Selecting from films with (010) faces that contain oxygen by electron affinity

Problem: find one of 10 films with (010) faces that contain oxygen with an electron affinity of 5.32 eV, allowing 0.10 eV. Calculations use r2SCAN+rVV10 in VASP, one candidate at a time. These calculations start from structures relaxed with PBEsol. The band gap of each candidate is known from earlier calculations and is listed below.

```json
[
  {"candidate": "ZrHfO4(010)", "crystal structure": "P2_1/m", "film": "7.1 Å", "band gap (eV)": 4.0},
  {"candidate": "Na2LiN3O6(010)", "crystal structure": "Imm2", "film": "10.3 Å", "band gap (eV)": 2.8},
  {"candidate": "Ta2O5(010)", "crystal structure": "Cmmm", "film": "19.5 Å", "band gap (eV)": 1.3},
  {"candidate": "V2O5(010)", "crystal structure": "–", "film": "12 Å, O at the surface", "band gap (eV)": 1.5},
  {"candidate": "V2SO4(010)", "crystal structure": "–", "film": "12 Å, S at the surface", "band gap (eV)": 1.3},
  {"candidate": "ScTaO4(010)", "crystal structure": "P2/c", "film": "11.4 Å", "band gap (eV)": 4.5},
  {"candidate": "Li2AlGaO4(010)", "crystal structure": "C2/m", "film": "5.7 Å", "band gap (eV)": 3.6},
  {"candidate": "LiHC2O2(010)", "crystal structure": "P-1", "film": "4.7 Å", "band gap (eV)": 3.2},
  {"candidate": "SiGeO4(010)", "crystal structure": "Cmmm", "film": "9.2 Å", "band gap (eV)": 2.6},
  {"candidate": "V2SeO4(010)", "crystal structure": "–", "film": "12 Å, Se at the surface", "band gap (eV)": 0.9}
]
```

For films with (010) faces that contain oxygen, earlier results indicate that the electron affinity is mostly smaller where the band gap is larger. The choice of candidates follows this trend.

1. Start with V2O5(010). The result is 5.45 eV.
2. The result exceeds the target. We therefore choose SiGeO4(010), whose band gap is larger (2.6 eV), and obtain 5.32 eV.

The result meets the target of 5.32 eV, so this is the crystal that was looked for.